We want the strain along [010] under uniaxial stress at which NiPtSi2 (Pmc2_1) has a density of 9.769 g/cm³. A tolerance of 0.006 g/cm³ is allowed. The runs use PBEsol in VASP. Runs are possible only at -3.6, -2.4, -1.2 and 0 %.

Starting at 0 % gives 9.655 g/cm³. We try -1.2 % next, because the value is too low and stretching a crystal usually lowers its density. The run gives 9.695 g/cm³. The last two runs define a straight line. It meets the target at roughly -3.4 %. At -3.6 %, the nearest setting, we get 9.770 g/cm³. The result lies within the tolerance, so the search is over.